### A screen of crystals that contain germanium for a chosen effective electron mass

Which of 9 crystals that contain germanium has an effective electron mass of 0.327 mₑ, within 0.010 mₑ? The effective electron mass is calculated for one candidate at a time with SCAN in VASP 6.6.1. The crystal structures used here were relaxed beforehand with rev-vdW-DF2.

Before the search begins, the band gap of each candidate is taken from earlier calculations and listed in the table that follows.

```
candidate   structure  band gap (eV)
GeSnO2         Pmc2_1            0.9
GeSnO2         Cmc2_1            1.8
Ge2BiSbTe5       P3m1            0.3
GeSnS2         Pmc2_1            1.1
ScGe2SbTe5       P3m1            0.4
GeSnS2         Cmc2_1            1.0
MgGeO2           P4mm            1.1
ZnGeSn2O4          Cm            1.3
GeSnSe2        Cmc2_1            0.3
```

Among crystals that contain germanium, a larger band gap has mostly gone with a larger effective electron mass in earlier results. This trend guides the choice of candidates.

The first crystal to be calculated is GeSnSe2, and the result is 0.217 mₑ. To bring the value up, the next candidate should have a larger band gap. The choice is ScGe2SbTe5, at 0.4 eV, which gives 0.289 mₑ. Because the value is too low, the search turns to GeSnS2 (Cmc2_1), which has a larger band gap (1.0 eV). The calculation gives 0.291 mₑ. Since the value is too low, a candidate with a larger band gap is chosen next. This is GeSnS2 (Pmc2_1), whose band gap is 1.1 eV, and its result is 0.331 mₑ. With this result inside the tolerance, the crystal is identified, and the workflow stops after four runs.